My aim was to find the strain along [010] under uniaxial stress for which the mean nearest-neighbour distance of TaNO (C2/m) comes to 1.9466 Å with an accuracy of 0.0005 Å. I did this with PET-OMAD-S+D3(BJ) in UPET. My calculations are limited to the settings 0, +0.75, +1.5 and +2.25 %.

For a starting point I chose +2.25 %. This gave 1.9503 Å. The value so far was too high. Since stretching a crystal usually moves its atoms apart, I moved to +1.5 %, which gave 1.9469 Å. That is close enough to the target of 1.9466 Å, and the search ended after two runs.